# Setting the mean nearest-neighbour distance of Cs4CuRhC4 (P-3m1) by way of the biaxial strain in the (11-20) plane

The target for Cs4CuRhC4 (P-3m1) is a mean nearest-neighbour distance of 2.2631 Å, within 0.0008 Å. The setting to find is the biaxial strain in the (11-20) plane, and PET-OMat-S calculations in UPET 0.3.1 are used for it. Keep in mind that runs are restricted to 0, +1.5, +3 and +4.5 %.

At 0 %, the result is 2.2465 Å. So far the result is too low. We know that stretching a crystal usually moves its atoms apart. That points to +1.5 %, which gives 2.2520 Å.

A straight line through the last two runs reaches the target at about +4.5 %. The nearest available setting is +4.5 %, which gives 2.2634 Å. Good enough. The search is finished.